The aim is to find, among 12 crystals that contain germanium, one with a band gap of 0.43 eV (tolerance 0.10 eV). Each candidate is calculated in turn with HSE06 in VASP. Relaxation of the structures was done earlier with PBE.

Candidates and their mean atomic mass, known beforehand:

```
candidate    structure  mean atomic mass (u)
GePb4Te2Se3         Cm                   139
Si4GeC5          I-4m2                    25
HfGeO4           P-4m2                    53
Si5GeC6           P31m                    24
HfGeSn2O8         Imm2                    51
HfSi2GeO8        I-4m2                    36
TiGeO3            Amm2                    34
Ge2Sb2Te5           Cm                   114
Ge3Sn3N8            R3                    49
GeCO4            F-43m                    25
ZrGe3O8           Pmmm                    36
GeSnTe2             Pm                   112
```

Following earlier results for crystals that contain germanium, in which a higher mean atomic mass mostly came with a smaller band gap, the choice is made accordingly.

The first candidate is HfSi2GeO8, with a band gap of 2.86 eV. Since the value is too high, we pick GeSnTe2 with its higher mean atomic mass (112 u) and obtain 0.31 eV. Since the value is too low, we pick HfGeO4 with its lower mean atomic mass (53 u) and obtain 2.45 eV. No untried candidate has a mean atomic mass between 53 u and 112 u, the range indicated by the results and the search rule. The search therefore ends after three runs without a match, with GeSnTe2 closest at 0.31 eV.